To find a crystal with a minimum direct gap of 0.646 eV (within 0.050 eV) among 11 sheets that contain sulfur, I ran PBE+D3(BJ) calculations in the unnamed code, one candidate after another. From earlier calculations, the mean nearest-neighbour distance of each candidate is as follows:

| candidate | form | mean nearest-neighbour distance (Å) |
|---|---|---|
| GaIn3Se3S | 2 layers | 2.54 |
| PtSn2Se2S4 | 2 layers | 2.49 |
| GaS | 4 layers | 2.34 |
| WTeS | single layer | 2.51 |
| BiSb3Te5S | single layer | 2.77 |
| GeSnSe2S2 | 2 layers | 2.52 |
| Hf2Se3S | single layer | 2.62 |
| Hg3AsSe3SI | single layer | 2.52 |
| Mo3Se2S4 | single layer | 2.43 |
| NbReMoS6 | single layer | 2.40 |
| Zr3Hf2S10 | 2 layers | 2.55 |

For sheets that contain sulfur, previous results suggest that where the mean nearest-neighbour distance is larger, the minimum direct gap is mostly smaller. I let that guide the search.

Zr3Hf2S10 was calculated first and gave a minimum direct gap of 1.073 eV. With the result too high, I turned to Hf2Se3S, which has a larger mean nearest-neighbour distance (2.62 Å), and obtained 0.625 eV. This crystal fits the target, so no further candidates needed checking.